The target is a Fermi velocity of 11.26 ×10⁵ m/s for HfN (rock salt), with a tolerance of 0.02 ×10⁵ m/s. The pressure is varied, and each setting is calculated with PBEsol in VASP. Only the values 0, 3, 6 and 12 GPa can be sampled in the calculations.

The starting point is 0 GPa. It gives 11.06 ×10⁵ m/s.

Run one used the outermost setting, and the value came out too low. The remaining settings are all on one side. The search moved to 6 GPa. This run gave 11.26 ×10⁵ m/s. This value is close enough to the target. The search is complete after two runs.